This section looks for the pressure at which the density of W2Te3Se (P-3m1) comes to 10.30 g/cm³ (to within 0.03 g/cm³). The calculations use PBE+D3(BJ) in VASP 6.6.1. The choice of settings is limited to 0, 1, 2 and 4 GPa, and no further values can be calculated.

A first calculation at 0 GPa yields 9.94 g/cm³. The value so far is too low. Since pressure raises the density, the next setting to try is 1 GPa, which gives 10.13 g/cm³.

Drawing a straight line through the last two results, we expect the target at about 1.9 GPa. The nearest setting we can use is 2 GPa. It gives 10.30 g/cm³. The value lies inside the tolerance, so the search finishes with three runs.